The aim is a crystal with an elastic constant C33 of 287.98 GPa, within 10.00 GPa, chosen from 16 crystals that contain titanium. Candidates are calculated one by one with rVV10 in the unnamed plane-wave code. For each candidate the volume per atom is already available from earlier calculations. I list them here.

| candidate | volume per atom (Å³) |
|---|---|
| Ti2Se2C (I4/mmm) | 19.81 |
| Hf3TiTe8 (R-3m) | 31.39 |
| TiMo3Te8 (P-6m2) | 27.01 |
| TiInP2 (P4/mmm) | 19.16 |
| TiCoCl6 (R3) | 22.82 |
| TiSnSeS3 (P3m1) | 22.66 |
| TiSnSe2S2 (P3m1) | 23.35 |
| TiMo3S8 (P-6m2) | 18.78 |
| TiGaCl6 (R3) | 23.89 |
| TiCu (NiAs type) | 16.55 |
| ZrTiSe2S2 (P3m1) | 22.88 |
| TiN (rock salt) | 9.76 |
| TiNbSe (P4/nmm) | 19.23 |
| Ba2TiRuO6 (P4/mmm) | 13.16 |
| Zr3TiTe8 (R-3m) | 31.52 |
| Ti2Te2C (I4/mmm) | 23.03 |

Within crystals that contain titanium, earlier results point to a trend: the volume per atom and the elastic constant C33 mostly move in opposite directions. I choose the next candidate with this in mind.

The first candidate is TiMo3S8. It gives 56.00 GPa. Too low, then. I move to TiN, whose volume per atom is smaller at 9.76 Å³, and get 557.90 GPa. From a linear estimate based on the last two results, the target should lie near a volume per atom of 14.61 Å³. The closest remaining candidate is Ba2TiRuO6 (13.16 Å³). It gives 289.67 GPa. That meets the target 287.98 GPa within the tolerance, so the search ends with this crystal.